It is to be determined at which thickness of a film with (110) faces the ionisation energy of AlAs (zinc blende) reaches 5.57 eV, within 0.02 eV. This is answered by calculations with PBEsol in SIESTA 5.4.2. No setting other than 4, 8, 12 and 16.1 Å can be used in a run.

Starting at 8 Å, the first result is 5.32 eV. The value obtained so far lies below the target. To determine the direction in which to proceed, a run at 12 Å is added, and 5.28 eV is obtained. Moving in the opposite direction, a run at 4 Å is made, giving 5.58 eV. This is within the tolerance around the target of 5.57 eV, and the search is ended after three runs.